The task here is to find the biaxial strain in the (001) plane that brings the density of CdPb2Te2Se (I4mm) to 7.453 g/cm³, with a tolerance of 0.020 g/cm³. The answer comes from calculations with PET-MAD-S 1.6 using UPET. Calculations are available only at the following settings: 0, +1, +2 and +3 %.

Our starting point is 0 %, which gives 7.692 g/cm³. The value so far is too high. Since stretching a crystal usually lowers its density, the next setting should lie on the side this indicates, so we try +2 %. It gives 7.459 g/cm³. The search therefore ends after two runs, since the result is within the tolerance.